Calculations with PBEsol in VASP were used to establish the biaxial strain in the (010) plane at which Co2NiPtSi4 (Pm) attained a mean nearest-neighbour distance of 2.281 Å, with a tolerance of 0.001 Å. The grid of settings comprised -1, 0, +1 and +2 % only.

The first run, at 0 %, gave 2.284 Å.

The run so far had given a value that was too high. The next setting, −1 %, was taken on the side indicated because stretching a crystal usually moves its atoms apart. It yielded 2.281 Å.

With this result inside the tolerance, the search ended.